The aim is to identify, among 11 crystals that contain cadmium, a crystal whose volume per atom is 14.02 Å³ within 0.70 Å³. Candidates are calculated sequentially with PBE, using VASP. The following table lists the mean atomic mass, already known, for each candidate.

<table>
<tr><th>candidate</th><th>structure</th><th>mean atomic mass (u)</th></tr>
<tr><td>Mg2Cd3S5</td><td>R3m</td><td>54.61</td></tr>
<tr><td>MgCd3Se4</td><td>P3m1</td><td>84.68</td></tr>
<tr><td>Cd6Te4SeS</td><td>Cm</td><td>107.99</td></tr>
<tr><td>MgZn3Cd2O6</td><td>P3m1</td><td>45.10</td></tr>
<tr><td>Al2CdGeO6</td><td>R3</td><td>33.50</td></tr>
<tr><td>Mg2Cd3Hg3S8</td><td>P222</td><td>77.76</td></tr>
<tr><td>CdFeCo2</td><td>Heusler</td><td>71.53</td></tr>
<tr><td>PrAl8Cd2Ni2</td><td>Cmcm</td><td>53.77</td></tr>
<tr><td>Mg3Cd4O7</td><td>R3m</td><td>45.32</td></tr>
<tr><td>MgCd3Se2S2</td><td>Cmm2</td><td>72.95</td></tr>
<tr><td>Mn4CdO8</td><td>C2/m</td><td>35.40</td></tr>
</table>

For crystals that contain cadmium, earlier results indicate that the volume per atom is mostly larger where the mean atomic mass is higher. This trend is used to select the next candidate.

MgCd3Se4 is calculated first. Its volume per atom is 29.10 Å³. As the result lies above the target, MgZn3Cd2O6 is chosen next for its lower mean atomic mass of 45.10 u. It yields 13.82 Å³. The value is within the tolerance of the target, so this is the crystal that was looked for, and two runs were needed.